The question addressed here is at which strain along [100] under uniaxial stress the band gap of Ba2ScTaO6 (Pmm2) reaches 1.400 eV, within 0.060 eV, and it is answered by PBEsol calculations in VASP. Calculations are available only at -3, -1.5, 0 and +1.5 %, so the answer can be given only in terms of these settings.

At -3 %, the initial run produces 1.572 eV. The opening run used a setting at the limit of the range, and its value turned out to be too high. This left only one side of the range open, so the search moved on to -1.5 %, where the value was 1.291 eV. Since the target of 1.400 eV falls between the results at -3 % and -1.5 %, two adjacent settings, and neither is within the tolerance, the search concludes without a match. The nearer of the two is -1.5 %, which gave 1.291 eV, and a linear interpolation suggests that the target would be reached near -2.1 %.